### Screening crystals that contain fluorine for a specified density

This section searches 15 crystals that contain fluorine for a density of 8.07 g/cm³, with a tolerance of 0.20 g/cm³. We compute the density of one candidate after another with LDA in SIESTA.

For every candidate the mean atomic mass is already known. The table gives it.

| candidate | structure | mean atomic mass (u) |
|---|---|---|
| SrF2 | Pnma | 41.87 |
| NbSe2F | P4/mmm | 67.46 |
| InH2F | P4/mmm | 33.96 |
| AlTlF4 | P4/mmm | 51.23 |
| ZnTlF3 | cubic perovskite | 65.35 |
| Ca3MgF8 | Pm-3m | 24.71 |
| KYF4 | R-3m | 34.00 |
| Li3Ag3BrF5 | P3m1 | 43.28 |
| NaLiMg2F6 | Amm2 | 19.25 |
| NaBrF | I4/mmm | 40.63 |
| KAgF3 | P4/mmm | 40.79 |
| HfF2 | I4/mmm | 72.16 |
| NaBiF4 | R-3m | 51.33 |
| MgHfF6 | R-3 | 39.60 |
| Sb3O7F | Cmmm | 45.12 |

Within crystals that contain fluorine, a crystal with a higher mean atomic mass mostly also has a higher density, according to earlier results. The choice of the next candidate rests on this.

The search starts with AlTlF4. Its density is 6.41 g/cm³.

Too low a value calls for a higher mean atomic mass. With 65.35 u, ZnTlF3 fits, and its calculation yields 8.19 g/cm³.

This crystal matches the target 8.07 g/cm³ and ends the search after two runs.